The aim is to find the biaxial strain in the (001) plane at which HfPdSi (Pnma) has a density of 11.4 g/cm³, within 0.1 g/cm³. Each run is a PBEsol calculation in GPAW 26.7.0. Runs are possible at -3, -1.5, 0, +1.5 and +3 % only.

At 0 %, the result is 11.0 g/cm³.

Value too low. The correction follows from the fact that stretching a crystal usually lowers its density, so -3 % is run next and gives 11.4 g/cm³.

This is within the tolerance, and the search ends after two runs.